A target mean nearest-neighbour distance among crystals that contain copper

Among 11 crystals that contain copper, a crystal with a mean nearest-neighbour distance of 2.007 Å within 0.030 Å is sought. The mean nearest-neighbour distance is calculated for one candidate at a time, with PBEsol in VASP 6.6.1. For every candidate, the mean atomic mass is available in advance, as listed here.

\begin{tabular}{lrr}
\hline
candidate & structure & mean atomic mass (u) \\
\hline
Ni2CuTe4 & spinel & 98.8 \\
LiCu2Si & Heusler & 40.5 \\
TiAlCu2 & P4mm & 50.5 \\
Be2GaCuS4 & I-42m & 34.9 \\
LaCu2Si2 & Fmmm & 64.4 \\
AlCu & C2/m & 45.3 \\
In2Cu & I4/mcm & 97.7 \\
LiCuF2 & P6\_3/mmc & 27.1 \\
ZnCu2O4 & I4\_1/amd & 36.6 \\
K2YCuI6 & Fm-3m & 99.2 \\
Cu4AgPdSn2 & R3m & 88.2 \\
\hline
\end{tabular}

For crystals that contain copper, earlier results indicate that the mean nearest-neighbour distance is mostly larger where the mean atomic mass is higher. Candidates are chosen accordingly.

1. The search starts with ZnCu2O4, which gives 1.855 Å.
2. A higher mean atomic mass is sought because the last value is too low. The candidate TiAlCu2 (50.5 u) is taken and gives 2.529 Å.
3. From a straight line through the two most recent points, a mean atomic mass of about 39.7 u is expected to meet the target. Among those left, LiCu2Si (40.5 u) is nearest, and its result is 2.463 Å.

No crystal was found. The mean atomic mass sought was narrowed to the range from 36.6 u to 40.5 u by the results and the guiding rule, and no untried candidate falls within it. The closest value, 1.855 Å, was recorded for ZnCu2O4.